Adjusting pressure to reach a target lattice parameter c in Al3GaB2N6 (P3m1)

Calculations at the PET-OMat-S level in UPET are used here to find at which pressure the lattice parameter c of Al3GaB2N6 (P3m1) equals 14.47 Å, within 0.01 Å. For now, the runs are limited to the settings 0, 2.5, 5 and 10 GPa.

At 2.5 GPa, the first result is 14.50 Å. At present the value is too high. Physics tells us that pressure usually shortens the lattice parameters, so 5 GPa comes next. Its result is 14.46 Å. That is close enough to 14.47 Å, and the search stops after two runs.